Setting the Fermi velocity of InTe (rock salt) by varying the strain along [111] under uniaxial stress

We search for the strain along [111] under uniaxial stress at which the Fermi velocity of InTe (rock salt) equals 10.35 ×10⁵ m/s within 0.01 ×10⁵ m/s, using HSE06 in VASP 6.6.1. Before these calculations, all structures were relaxed with a different method, r2SCAN. Runs can only be done at -2.4, -1.2, 0, +1.2 and +2.4 %. Nothing in between is available.

A first run at 0 % gives a value of 10.48 ×10⁵ m/s. With the value too high and no trend from one run, the next calculation at +2.4 % gives 10.35 ×10⁵ m/s. That is close enough to the target of 10.35 ×10⁵ m/s, so the search stops here after two runs.